## Young's modulus among crystals of space group Fddd

Among 8 crystals of space group Fddd, one is sought whose Young's modulus equals 245.1 GPa, to within 9.0 GPa. Candidates are calculated one after another with PET-OMAD-S, using UPET 0.3.1. For each candidate the mean nearest-neighbour distance is known from prior calculations, as set out below.

```
candidate  mean nearest-neighbour distance (Å)
Al2Ru                                   2.5650
In2Ru                                   2.7803
NaC8                                    1.5686
Ga2Ru                                   2.5512
Na2Pd3Se4                               2.5973
RuB2                                    2.0108
LiAuTe                                  2.6552
TiSi2                                   2.5239
```

Earlier results for crystals of space group Fddd show that those with a larger mean nearest-neighbour distance mostly have a lower Young's modulus, and this tendency guides the choice of candidates.

1. Starting with Ga2Ru, the calculated Young's modulus amounts to 215.1 GPa.
2. The value lies below the target. The next candidate is therefore TiSi2, with a smaller mean nearest-neighbour distance of 2.5239 Å, and its calculation yields 245.2 GPa.

The result matches the target of 245.1 GPa, so this crystal is the one sought, found after two runs.